**Strain along [11-20] under uniaxial stress and the minimum direct gap of Ga8TeSe7 (P3m1)**

This section asks one question. What strain along [11-20] under uniaxial stress gives Ga8TeSe7 (P3m1) a minimum direct gap of 0.497 eV, within 0.005 eV? Runs with PBE+D3(BJ) in VASP 6.6.1 settle it. Only the settings 0, +0.5, +1 and +1.5 % are available for runs.

A first run at +1 % gives 0.465 eV.

This is too low. One run does not show which way to go. So a second run is made at 0 %. It gives 0.526 eV.

By a linear estimate from the last two runs, the target lies near +0.48 %. The closest setting is +0.5 %. Its result is 0.495 eV.

This is close enough to the target of 0.497 eV. The search stops here.